### Adjusting the shear strain between [100] and [001] to reach a set mean nearest-neighbour distance in TaAlRu2 (P4/mmm)

The shear strain between [100] and [001] at which the mean nearest-neighbour distance of TaAlRu2 (P4/mmm) attains 2.6250 Å, within 0.0020 Å, was located by means of PET-OMat-S calculations in UPET 0.3.1. Runs are available at 0, +1.8, +3.6 and +5.4 % and at no other settings.

We began at 0 %, which yielded 2.6738 Å. An extreme setting was used for the first run, and its value exceeded the target. The remaining candidates therefore all lay to one side of it. Moving to +3.6 % gave 2.6411 Å.

A linear estimate based on the last two runs places the target near +5.4 %. We therefore calculated at +5.4 %, the closest available setting, and obtained 2.6246 Å. The result is within the tolerance, and no further runs were needed. In total the search took three runs.